# Screening crystals that contain magnesium for effective hole mass

The target is an effective hole mass of 1.16 mₑ, within 0.04 mₑ, among 15 crystals that contain magnesium. Each candidate is calculated in turn with AM05, using SIESTA 5.4.2. Each candidate's minimum direct gap, taken from earlier calculations, is shown in the following table.

| candidate | minimum direct gap (eV) |
|---|---|
| Mg2SiGeO6 (Cm) | 3.40 |
| RbMg4As2P (P4/mmm) | 1.45 |
| MgBeO2 (P3m1) | 4.36 |
| MgPbS2 (P3m1) | 1.76 |
| Mg3CdO4 (P3m1) | 1.23 |
| Mg4PNCl2 (I-4m2) | 1.66 |
| Mg3ZnTe3Se (R3m) | 1.95 |
| MgPbSeS (R3m) | 1.21 |
| Mg3AsP (Cmme) | 0.58 |
| Mg4ZnHgO6 (P-3m1) | 1.31 |
| MgZn4O5 (I-4m2) | 1.24 |
| MgCd2HgSe4 (Cm) | 0.70 |
| Mg4ZnCdO6 (P-3m1) | 2.23 |
| MgCd3Te2Se2 (P3m1) | 0.61 |
| MgZnO2 (P4/mmm) | 2.80 |

In earlier results for crystals that contain magnesium, crystals whose minimum direct gap is larger mostly had a larger effective hole mass. The search follows this rule within the family. The first candidate is Mg4PNCl2, with an effective hole mass of 0.91 mₑ. The value is below the target. A candidate with a larger minimum direct gap, Mg3ZnTe3Se at 1.95 eV, gives 0.38 mₑ. Against expectation, the result for Mg3ZnTe3Se moves away from the target, so minimum direct gap is not the only influence. Since the result falls short of the target, Mg2SiGeO6 follows, its minimum direct gap being larger at 3.40 eV. The result is 2.89 mₑ. The last two points, taken on a straight line, suggest a minimum direct gap of about 2.40 eV. The best remaining match is Mg4ZnCdO6, with 2.23 eV, and its result is 1.17 mₑ. Here the crystal that was looked for is found, and no further candidates are needed.